Calculations with PBE in Quantum ESPRESSO locate the biaxial strain in the (0001) plane at which the density of CrTe (NiAs type) comes to 6.58 g/cm³, accepting a deviation of 0.01 g/cm³. We compute this quantity only at -1, 0, +1 and +2 %.

The search begins at 0 %, which yields 6.67 g/cm³.

The value so far is too high. Since stretching a crystal usually lowers its density, the next run uses +2 %, which gives 6.58 g/cm³.

The result meets the tolerance, and no further runs are needed.